Finding a suitable effective hole mass among crystals that contain lutetium

Among 16 crystals that contain lutetium, we search for one whose effective hole mass equals 0.47 mₑ to within 0.05 mₑ. Each candidate is calculated in turn with PBEsol in the unnamed code. For each candidate, the table below lists the minimum direct gap obtained in earlier calculations.

| candidate | structure | minimum direct gap (eV) |
|---|---|---|
| LuAl2GaO6 | R3 | 4.3 |
| La3Lu3Ga2O10 | Fmm2 | 0.8 |
| LuAgS2 | I4_1/amd | 2.4 |
| LaLuY2O6 | P3m1 | 4.1 |
| Lu2Sc2Ga2InN7 | Imm2 | 1.0 |
| LuGaO3 | R-3c | 3.8 |
| KLuMgH6 | P3m1 | 2.1 |
| LuScAl2O6 | P2_1/c | 3.1 |
| LuSc2AlO6 | P-6m2 | 3.6 |
| LuYAl2O6 | I-42m | 3.8 |
| Ba3Lu2O6 | I4/mmm | 2.5 |
| Lu2O3 | R-3c | 4.0 |
| LuScNb2O8 | I-4m2 | 3.6 |
| LuAuO2 | P6_3/mmc | 2.5 |
| LuTaO4 | P-4m2 | 2.7 |
| Lu4Y2O9 | R3 | 4.1 |

For crystals that contain lutetium, earlier results indicate that the effective hole mass is mostly larger where the minimum direct gap is larger. This relation helps in choosing which candidate to try. We begin with Lu4Y2O9, for which the calculation gives 0.87 mₑ. Since the value is too high, we move to a crystal with a smaller minimum direct gap, namely LuScAl2O6 at 3.1 eV. Its result is 1.05 mₑ. For LuScAl2O6, the value moved the wrong way despite its minimum direct gap, which shows that other factors play a part. The search goes on. As the value is too high, the next candidate should have a smaller minimum direct gap. For Lu2Sc2Ga2InN7, with 1.0 eV, the calculation gives 0.43 mₑ. The search thus ends with this crystal, which matches the target of 0.47 mₑ within the tolerance. In total it took three runs.